This study identifies, by calculation, the biaxial strain in the (10-10) plane required for the volume per atom of Al4SbAs3 (R3m) to equal 24.805 Å³ within 0.060 Å³. All runs use PBEsol as implemented in Quantum ESPRESSO 7.5. No settings other than 0, +1.2, +2.4 and +3.6 % were included in the calculations.

The first calculation, at 0 %, gives 24.388 Å³. The result to date is too low. It is established that stretching a crystal usually gives it more volume, so the search continues with +2.4 %, for which a value of 25.177 Å³ is obtained. From a linear estimate through the last two points, the target should lie at roughly +1.3 %. At +1.2 %, the closest available setting, we obtain 24.778 Å³. This value meets the target within the tolerance, and no further calculations are required.